The task is to find the biaxial strain in its plane at which Sb2Se3 (single layer) has a minimum direct gap of 1.369 eV, within 0.004 eV. The calculations use HSE06 in VASP. The structures were relaxed with PBE before these calculations. Results can be obtained at -2, -1, 0, +1 and +2 % only.

A first calculation at 0 % yields 1.330 eV.

The value is too low. A single run gives no direction, so the next try is at +2 %. The result is 1.275 eV.

A linear estimate from the last two runs puts the target at about -1.4 %. The closest setting on offer is -1 %. It gives 1.357 eV.

That moved toward the target but stopped short. A run further on, at -2 %, gives 1.379 eV.

Neither -2 % nor -1 % gives a result within the tolerance. They are neighbours, and 1.369 eV lies between their results. The nearest is -2 %, with 1.379 eV. A straight line between the two reaches the target at about -1.5 %.